Problem: which of 12 crystals that contain titanium has a minimum direct gap of 2.7 eV, within 0.1 eV? I calculate the minimum direct gap with PBEsol in SIESTA, one candidate at a time.

The table below shows the mean nearest-neighbour distance for every candidate, taken from earlier calculations.

```
candidate	mean nearest-neighbour distance (Å)
Ca2TiSnO6 (P4/mmm)	2.110
TiZnBr6 (R-3)	2.521
ZrTi2Pb3O9 (Pmm2)	2.038
K2TiSb2S6 (P-3)	2.629
TiSiO4 (Cmmm)	1.831
PbTiO3 (P4mm)	2.032
TiAlAu (half-Heusler)	2.620
Ba4ZrTiSn2O12 (I4/mmm)	2.203
HfTiSn2O6 (I4mm)	2.022
TiSi3O8 (C222)	1.796
BaSrTi2O6 (Imm2)	2.078
TiO2 (Pbcn)	1.871
```

Among crystals that contain titanium, a larger mean nearest-neighbour distance has mostly gone with a smaller minimum direct gap in earlier results, and this guides my choice.

The first candidate is K2TiSb2S6. Its minimum direct gap is 0.7 eV. Since that falls short, I pick HfTiSn2O6, with the smaller mean nearest-neighbour distance of 2.022 Å. Its result is 2.1 eV. The result is below the target. Next I try TiSi3O8, whose mean nearest-neighbour distance is smaller (1.796 Å), and obtain 3.2 eV. I draw a straight line through the last two results. It meets the target at a mean nearest-neighbour distance near 1.899 Å, so I take TiO2, with 1.871 Å, and get 2.7 eV. This is the crystal I was looking for, found after four runs.